Target: an elastic constant C33 of 303.3 GPa, within 20.0 GPa, among 13 crystals of space group R-3m. Candidates are calculated sequentially with PET-OMAD-S in UPET.

Each candidate's volume per atom has already been calculated. The values are summarised in the table below.

| candidate | volume per atom (Å³) |
|---|---|
| SrAs2C | 33.26 |
| TaNb4N5 | 10.50 |
| NaTlO2 | 13.53 |
| Ti4NbN5 | 9.53 |
| CdSn3Se4 | 25.31 |
| NaRhO2 | 10.74 |
| Ba2CuBrO2 | 25.51 |
| SrP2C | 29.76 |
| RbLaO2 | 19.21 |
| Hf2AsC | 15.49 |
| CaPb3Se2S2 | 26.42 |
| NaScSe2 | 22.46 |
| CsLaSe2 | 35.00 |

The search draws on a trend seen in earlier results for crystals of space group R-3m, where a larger volume per atom mostly comes with a lower elastic constant C33. For the first candidate, SrAs2C, the result is 42.9 GPa. As the value falls short of the target, a crystal with a smaller volume per atom is chosen next. This is RbLaO2, at 19.21 Å³, and the result is 294.4 GPa. This crystal meets the target of 303.3 GPa, which concludes the search after two runs.